### Finding the strain along [111] under uniaxial stress that gives MgO (rock salt) a target minimum direct gap

The minimum direct gap of MgO (rock salt) depends on the strain along [111] under uniaxial stress, and HSE06 runs in Quantum ESPRESSO are used to find where it reaches 6.459 eV, within 0.010 eV. Before these calculations, all structures had been relaxed with r2SCAN. The workflow accepts 0, +0.75, +1.5 and +2.25 % as settings and no others.

At 0 %, the first run yields 6.630 eV. With the first run at an end of the range and its value too high, only one direction is left to explore. The workflow continues with +0.75 %: 6.548 eV. A straight line through the last two runs reaches the target at about +1.56 %. The nearest available setting is +1.5 %, which gives 6.463 eV. With this result inside the tolerance, the workflow finishes after three runs.